Question: at which pressure does the volume per atom of Co2Ir (CdI2 type) reach 12.027 Å³, within 0.040 Å³? Calculations with MACE-MPA-0 in MACE are used to answer it. Only the settings 0, 5, 10 and 20 GPa are accessible to the calculations.

Starting point: 0 GPa, with a result of 12.447 Å³. With the result too high, the search turns to the side indicated by physics: pressure lowers the volume per atom. Accordingly, 10 GPa is run next and returns 12.020 Å³. That lies within the tolerance, so no further run is needed. Total: two runs. Interpolated between the calculated points, exactly 12.027 Å³ lies at about 9.84 GPa.